**Finding the biaxial strain in the (10-10) plane at which TaVC2 (R-3m) reaches a target Fermi velocity**

I looked for the biaxial strain in the (10-10) plane that brings the Fermi velocity of TaVC2 (R-3m) to 4.442 ×10⁵ m/s, within 0.020 ×10⁵ m/s, using PBE in GPAW and trying one setting after another. Bear in mind that the calculations can be set up at 0, +1, +2 and +3 % and at no other settings.

The first setting was 0 %, with a result of 4.751 ×10⁵ m/s. Because the run at the end of the range already gave too high a value, the remaining candidates all lay on one side of it. Of those, +1 % was next, and it gave 4.657 ×10⁵ m/s.

A straight line through the last two runs reaches the target at about +3.3 %, and the nearest setting available is +3 %, which gave 4.442 ×10⁵ m/s. Since this lies within the tolerance, the search was complete after three runs.